### Search over share of Cl replaced by Br for a chosen volume per atom of LiCl (rock salt)

The question is which share of Cl replaced by Br brings the volume per atom of LiCl (rock salt) to 15.93 Å³, within 0.20 Å³. Each run uses PET-OMat-S+D3(BJ) in UPET. Runs can be made at 0, 25, 50, 75 and 100 % and at no other settings.

The first run, at 100 %, gives 19.42 Å³.

The first run used the extreme setting and gave a value that is too high, so only settings on one side remain. The next is 75 %, which gives 18.60 Å³.

The last step went the right way but not far enough. At 50 %, further on, the result is 17.73 Å³.

Not far enough yet. Continuing to 0 % gives 15.88 Å³.

This is within tolerance of the target, 15.93 Å³, and the search ends after four runs.